The shear modulus across crystals of space group Immm and the search for a chosen value

Which of 11 crystals of space group Immm reaches a shear modulus of 83 GPa, within 5 GPa? To answer this, the shear modulus is calculated with MACE-MPA-0 in MACE, one candidate after another. The volume per atom of each candidate, known from earlier calculations, is listed in the following table.

| candidate | volume per atom (Å³) |
|---|---|
| Nb2VCN2 | 10.36 |
| Ti2GeSnO8 | 10.93 |
| NiRh2 | 13.27 |
| Ti5C2N3 | 9.79 |
| Zr3V2N5 | 11.07 |
| TiSi2GeO8 | 9.06 |
| Ni4Rh | 11.71 |
| Ga3RuC4 | 10.96 |
| Zn4CoO5 | 10.19 |
| TiTaSi2 | 15.10 |
| Li9Sb2As | 16.60 |

Among crystals of space group Immm, a larger volume per atom has mostly gone together with a lower shear modulus in earlier results, which provides a guide for the search.

The search opens with TiSi2GeO8, for which the shear modulus comes to 161 GPa. Since this is too high, a crystal with a larger volume per atom is taken next: NiRh2, with a volume per atom of 13.27 Å³, which gives 108 GPa. The last two results, joined by a straight line, point to a volume per atom of about 15.26 Å³. The search therefore continues with TiTaSi2, whose volume per atom of 15.10 Å³ is the closest among those left, and obtains 65 GPa. After three runs, the search ends without a match. Taken together with the rule that guided the selection, the results so far place the wanted crystal at a volume per atom between 13.27 Å³ and 15.10 Å³, yet none of the candidates still untried falls within that interval. The closest result obtained was that of TiTaSi2, at 65 GPa.